# Searching crystals of space group P4/mmm for a target elastic constant C13

For 13 crystals of space group P4/mmm, rigid-ion Morse calculations in LAMMPS determine the elastic constant C13 one crystal at a time until one matches 80.17 GPa within 3.00 GPa. Earlier calculations give the mean nearest-neighbour distance of each candidate, listed below.

```
candidate   mean nearest-neighbour distance (Å)
BaSrGe2O6                                  2.08
Ba2ZrSnO6                                  2.24
Mg2ZrTiO6                                  2.09
Ca2ZrSnO6                                  2.19
SrZnSn2O6                                  2.18
BaZrAl2O6                                  2.00
Ca3ZrTi2O9                                 2.10
SrZrAl2O6                                  1.99
BaAl2SnO6                                  2.02
Ba3TiSn2O9                                 2.19
CaZrAl2O6                                  1.97
Nd2TiZnO6                                  2.06
SrCaTi2O6                                  2.09
```

For crystals of space group P4/mmm, earlier results link a larger mean nearest-neighbour distance to a lower elastic constant C13 in most cases, and the choice of the next candidate follows this trend.

First, we calculate BaZrAl2O6 and obtain 137.81 GPa.

That is too high, so the next candidate has a larger mean nearest-neighbour distance: SrZnSn2O6, at 2.18 Å. It gives 80.35 GPa.

With this result inside the tolerance, the search is complete.